I want the biaxial strain in the (001) plane that brings the mean nearest-neighbour distance of WMoSe2S2 (Pm) to 2.441 Å, within 0.001 Å, and I find it through PBE+D3(BJ) calculations in VASP. Runs are possible at -1.5, -1, -0.5 and 0 %, and at no settings outside this list.

The run at 0 % comes first and gives 2.444 Å.

The value so far is too high. Since stretching a crystal usually moves its atoms apart, I moved to -0.5 %, which gave 2.441 Å. The search is complete after two runs, as the result falls within the tolerance.